To find the biaxial strain in the (111) plane at which CdTe (zinc blende) has a mean nearest-neighbour distance of 2.7845 Å (within 0.0004 Å), I ran a series of LDA calculations in VASP 6.6.1. Runs are possible at 0, +0.75, +1.5 and +2.25 % and at no other settings.

At 0 %, the calculation gives 2.7812 Å.

At this point the result is too low. It is known that stretching a crystal usually moves its atoms apart, so the search moves to +0.75 %. This gives 2.7847 Å. This agrees with 2.7845 Å within the tolerance, so no further runs are needed.